Search for the biaxial strain in the (0001) plane that gives Ni4Si3Ge (R3) a target volume per atom

At which biaxial strain in the (0001) plane does Ni4Si3Ge (R3) have a volume per atom of 11.35 Å³? A deviation of up to 0.02 Å³ is accepted. The search uses PBEsol calculations run in GPAW. No runs can be made at settings other than -2.4, -1.2, 0, +1.2 and +2.4 %.

At 0 %, the first run gives 11.58 Å³. The current value is too high. It is known that stretching a crystal usually gives it more volume. The next setting is chosen on that basis. The run uses −2.4 %. It gives 11.34 Å³. The condition is fulfilled. No further runs are needed. An exact 11.35 Å³ would follow at roughly −2.30 %, by interpolation between runs.